This study addressed the thickness of a film with (010) faces required for a density of states near the Fermi level of 0.494 states/eV per atom in ZrTiSi4 (Amm2), within 0.020 states/eV per atom. The density of states near the Fermi level was calculated with PBE using VASP 6.6.1. Structural relaxation had been performed beforehand with PBEsol. Only the settings 3.6, 5.4, 7.2 and 9 Å were available for the calculations.

The search began at 5.4 Å, which gave 0.817 states/eV per atom.

The first value was too high. To find the direction of change, a run at 7.2 Å was added, yielding 0.646 states/eV per atom.

The previous step moved toward the target without reaching it. A run further along, at 9 Å, yielded 0.500 states/eV per atom.

This met the target of 0.494 states/eV per atom within the tolerance, completing the search after three runs.